**A search by effective electron mass among crystals of space group Cm**

We search 12 crystals of space group Cm for one whose effective electron mass equals 0.085 mₑ within 0.020 mₑ. Each candidate in turn gets a calculation with PBE+D3(BJ) in VASP 6.6.1.

We know the minimum direct gap of each candidate from earlier calculations, and the table shows these values.

```
candidate    minimum direct gap (eV)
Cd2SbPS6                         1.5
Ga6TeSe2S3                       1.0
In6TeSe2S3                       0.4
Hf2Sn2Se5S3                      1.0
W4TeS7                           1.5
ZnSnO2                           1.2
AlB5P3N3                         1.1
Ga2In4Se5S                       0.5
Ga5InTe6                         0.7
AlCuBr2Cl2                       1.6
Cd3HgBr3Cl5                      2.4
Sb2AsPS6                         1.5
```

To choose among the candidates, the search uses what earlier results show for crystals of space group Cm, namely that a larger minimum direct gap mostly comes with a larger effective electron mass. A first calculation for Cd3HgBr3Cl5 yields 0.428 mₑ. The result lies above the target. We therefore turn to Cd2SbPS6, whose minimum direct gap of 1.5 eV is smaller, and obtain 0.246 mₑ. A linear estimate gives a minimum direct gap of about 0.7 eV. Ga5InTe6 comes nearest among the remaining candidates, with 0.7 eV, and its result is 0.151 mₑ. Since the value is too high, we choose Ga2In4Se5S, with a smaller minimum direct gap of 0.5 eV. The calculation gives 0.089 mₑ. This value meets the target of 0.085 mₑ, so the search has found its crystal.